Tuning the band gap of GaInSe2 (P3m1) by biaxial strain in the (0001) plane

The question is at which biaxial strain in the (0001) plane the band gap of GaInSe2 (P3m1) comes to 0.302 eV to within 0.020 eV. It is answered by calculations with PBEsol+D3(BJ) in VASP 6.6.1. No relaxation was performed at this stage. The structures had already been relaxed with r2SCAN+D3(BJ). The available settings are limited to -0.75, 0, +0.75 and +1.5 %, and each run uses one of these.

At 0 % the first result is 0.430 eV.

Too high. To learn which direction lowers it, the next run is at +0.75 %, which gives 0.294 eV. That lies within the tolerance, and no further runs are needed.